This search looks for the share of Sb replaced by As at which AlGa5Sb6 (C222) reaches a lattice parameter c of 6.113 Å, within 0.020 Å. I ran the calculations with MACE-MPA-0+D3(BJ) in MACE 0.3.16. Calculations can be carried out at 0, 33.3, 66.7, 83.3 and 100 % and at no other setting.

I started at 83.3 % and obtained 5.735 Å. With the value too low and only one run done, I chose 100 % as a probe. It gave 5.675 Å. Wrong direction. The run at 66.7 %, on the other side, gave 5.799 Å.

The value moved the right way, but not enough. The next run, at 33.3 %, gave 5.961 Å. A straight line through the last two runs reaches the target at about 2 %. The nearest available setting is 0 %, which gave 6.126 Å. The result lies within the tolerance of the target, so no further runs are needed.

The following table gives each run I performed, in the order in which it was done.

\begin{tabular}{lr}
\hline
share replaced (\%) & c (Å) \\
\hline
83.3 & 5.735 \\
100 & 5.675 \\
66.7 & 5.799 \\
33.3 & 5.961 \\
0 & 6.126 \\
\hline
\end{tabular}